In this protocol the biaxial strain in the (110) plane is varied until the density of WO3 (ReO3 type), calculated with PBE in GPAW, matches 7.04 g/cm³ within 0.01 g/cm³. Runs are available at -3, -2, -1 and 0 % and at no other setting.

The search opens with a run at 0 %, which gives 6.87 g/cm³.

As the current result is too low and stretching a crystal usually lowers its density, the search continues on the side this indicates, with -1 %. That run gives 6.95 g/cm³.

Drawing a straight line through the two most recent results, we estimate that the target is reached near -2.1 %. We therefore run at -2 %, the closest available setting, and obtain 7.04 g/cm³.

The target of 7.04 g/cm³ is thus met within the tolerance, which concludes the search.